Here we want to know what share of Ru replaced by Fe brings the lattice parameter a of ZnRu2Si (P4/mmm) to 2.874 Å, within a tolerance of 0.002 Å. Each step is a calculation with CHGNet 0.3.0 using the chgnet package. Before you choose, check which settings are available. The calculations exist only for 0, 6.25, 12.5 and 25 %.

To begin, a run at 0 % yields 2.919 Å. At this point the search has one direction open: the first run used an end setting and its value was too high. So 6.25 % is next, and it gives 2.907 Å. Using a straight line through the two latest results, the estimate is about 23.4 %. The closest setting we can use is 25 %, and it yields 2.874 Å. Since this lies within the tolerance, no further runs are needed.